Using EAM in LAMMPS, we go through 14 films with (111) faces one by one, looking for a surface energy of 1.42 J/m² within 0.04 J/m². Below is the mean nearest-neighbour distance of each candidate, as found in earlier calculations.

\begin{tabular}{lrrr}
\hline
candidate & crystal structure & film & mean nearest-neighbour distance (Å) \\
\hline
Ag3Au(111) & Cu3Au type & 7.0 Å & 2.827 \\
Ag3Pt(111) & Cu3Au type & 4.6 Å & 2.684 \\
AgAu3(111) & Cu3Au type & 9.4 Å & 2.788 \\
MgZr3(111) & Cu3Au type & 10.2 Å & 3.083 \\
Al(111) & fcc & 4.7 Å & 2.864 \\
Fe3Pd(111) & Cu3Au type & 8.6 Å & 2.574 \\
AuPd3(111) & Cu3Au type & 6.8 Å & 2.730 \\
Fe3Pt(111) & Cu3Au type & 8.5 Å & 2.489 \\
Ag(111) & fcc & 14.0 Å & 2.875 \\
Ti3Ag(111) & Cu3Au type & 9.5 Å & 2.881 \\
Au3Pt(111) & Cu3Au type & 4.7 Å & 2.665 \\
AlCu3(111) & Cu3Au type & 8.5 Å & 2.546 \\
Fe3Ni(111) & Cu3Au type & 6.0 Å & 2.446 \\
TiAg3(111) & Cu3Au type & 7.1 Å & 2.861 \\
\hline
\end{tabular}

For films with (111) faces, earlier calculations suggest that the mean nearest-neighbour distance and the surface energy tend to move in opposite directions: a larger mean nearest-neighbour distance mostly means a lower surface energy. That guides which candidate to try. To start, we calculate Fe3Pt(111) and get 2.09 J/m². The value lies above the target, and AgAu3(111), whose mean nearest-neighbour distance of 2.788 Å is larger, is tried next. The result is 0.94 J/m². A straight line through the last two results puts the target at a mean nearest-neighbour distance of about 2.663 Å. Of the candidates left, Au3Pt(111) comes nearest (2.665 Å), and it gives 0.53 J/m². This time the rule of thumb did not hold: Au3Pt(111) took us further from the target. So the mean nearest-neighbour distance is not all that matters here. The search goes on. Next is AlCu3(111), whose mean nearest-neighbour distance of 2.546 Å is smaller. Its result is 1.39 J/m². So this is the one, and no further candidates need checking.